We look for the biaxial strain in the (10-10) plane at which InGaZnO4 (R3m) has an in-plane stress of −1.33 GPa. A result within 0.20 GPa of this counts as a match. All runs use PBEsol in VASP. The settings available to us are limited to -1, -0.5, +0.5 and +1 %, so the search has to stay within these values.

The search starts at −1 %, where the result is −2.41 GPa. The value so far is too low. We know that more stretching needs more tensile stress, so the next setting should lie on the side this points to. We try −0.5 %, which gives −1.20 GPa. This is within the tolerance, so we stop. In total the search needed two runs.